This section finds the thickness of a film with (100) faces at which VO2 (rutile) has a work function of 5.452 eV, within 0.020 eV. The runs use PBEsol in GPAW. Values can be obtained at 4.5, 6.8, 9.1 and 11.3 Å, but not in between.

The search starts at 11.3 Å. This gives 5.786 eV. Too high a result at the end of the range leaves only one direction open. The first run gave such a result. The next run therefore uses 9.1 Å. It yields 5.759 eV.

The value moved toward the target but did not reach it. So the next run is at 6.8 Å, further along. It gives 5.734 eV. The result moved the right way, not far enough. The search goes on to 4.5 Å, which gives 5.455 eV. This lies close enough to the target of 5.452 eV. The search stops after four runs.